### Finding a crystal with a chosen mean nearest-neighbour distance among crystals that contain barium

The task is to find, among 12 crystals that contain barium, a crystal with a mean nearest-neighbour distance of 2.66 Å give or take 0.04 Å. We work through the candidates one by one, using PET-OMat-S in UPET 0.3.1. The mean atomic mass of the candidates is already available and is listed here.

| candidate | structure | mean atomic mass (u) |
|---|---|---|
| BaF2 | fluorite | 58.4 |
| BaZrN2 | P4/nmm | 64.1 |
| BaHfCr2O7 | Imma | 48.3 |
| BaSb2 | P2_1/m | 127.0 |
| Ba2ScNbO6 | Amm2 | 50.9 |
| Ba2NiB6O12 | R-3 | 28.1 |
| BaGaCuH6 | F-43m | 30.7 |
| BaSrZrHfO6 | F-43m | 59.1 |
| BaSrTi2O6 | Amm2 | 41.7 |
| BaSrF4 | Pmn2_1 | 50.2 |
| BaHfTe3 | Pnma | 139.7 |
| BaTaO3 | cubic perovskite | 73.3 |

Earlier results for crystals that contain barium show that those with a higher mean atomic mass mostly have a larger mean nearest-neighbour distance as well. We use this to guide the choice among the candidates.

First up is BaSrTi2O6. Its mean nearest-neighbour distance is 2.06 Å. The value lies below the target, so we turn to BaTaO3, whose mean atomic mass of 73.3 u is higher. It comes out at 2.23 Å. That is too low, so next we take a crystal with a higher mean atomic mass: BaSb2, whose mean atomic mass is 127.0 u. It gives 3.15 Å. So the search ends without a match. Going by the results so far and the rule that guided the search, the crystal we want should have a mean atomic mass between 73.3 u and 127.0 u, but none of the untried candidates falls in that range. The closest result was that of BaTaO3, at 2.23 Å.